Target band gap: 1.1 eV, within 0.1 eV. Candidates: 13 crystals that contain oxygen. Calculated one by one, revTPSS, VASP. Note on geometry. Relaxed earlier with HSE06, a different method.

Mean atomic mass for all candidates, known beforehand:

| candidate | structure | mean atomic mass (u) |
|---|---|---|
| ZrTi2SiO8 | Cmmm | 28.6 |
| ZrHfTi2O8 | Cmmm | 41.1 |
| Ca4Bi2O | I4/mmm | 84.9 |
| LaAlAu2O4 | C2/m | 78.0 |
| Ba2Sc3GaO8 | P3 | 43.4 |
| SnO2 | Pa-3 | 50.2 |
| CaSnO3 | I4/mcm | 41.4 |
| MgGeO3 | R-3 | 29.0 |
| Ba2ScAl3O8 | P3 | 37.8 |
| YCuO2 | R-3m | 46.1 |
| SrCaTi2O6 | P4/mmm | 31.9 |
| CaAl2O4 | P2_1/m | 22.6 |
| CaTiO3 | cubic perovskite | 27.2 |

Earlier results on crystals that contain oxygen: as the mean atomic mass rises, the band gap mostly falls. A higher mean atomic mass usually means a smaller band gap. This guides which candidate to try.

First candidate: CaTiO3. Band gap: 2.0 eV.

The value is too high. With a higher mean atomic mass of 41.4 u, CaSnO3 is next and gives 2.6 eV.

Result for CaSnO3 went the wrong way. Mean atomic mass alone does not decide it. Continuing. Over target, so higher mean atomic mass next. Candidate SnO2, mean atomic mass 50.2 u. Result: 1.1 eV.

The crystal we looked for is found. The search ends.